**The biaxial strain in the (001) plane that gives Sr2HfTiO6 (Amm2) a chosen mean nearest-neighbour distance**

The task is to find the biaxial strain in the (001) plane that brings the mean nearest-neighbour distance of Sr2HfTiO6 (Amm2) to 2.0846 Å, within 0.0010 Å. Each run uses PBEsol in VASP. Runs are possible at -2, -1, 0, +1 and +2 % only.

A first run at 0 % returns 2.0719 Å. The value so far is too low. Since stretching a crystal usually moves its atoms apart, the search moves to +2 %, which gives 2.0845 Å. This lies within the tolerance, so the search stops here.